**Biaxial strain in its plane and the electron affinity of BiIO (single layer)**

This section determines, by PBEsol calculations in GPAW 26.7.0, the biaxial strain in its plane for which the electron affinity of BiIO (single layer) is 4.855 eV, within 0.020 eV. Calculations can be carried out only at the following settings: 0, +0.75, +1.5 and +2.25 %.

Starting at 0 %, the calculation gives 4.740 eV. The value from the first run was too low, and that run already used an extreme setting. So the search can only go one way. +0.75 % comes next and gives 4.858 eV.

This result lies within the tolerance, and the search ended. By interpolation between the calculated points, the setting for exactly 4.855 eV is about +0.731 %.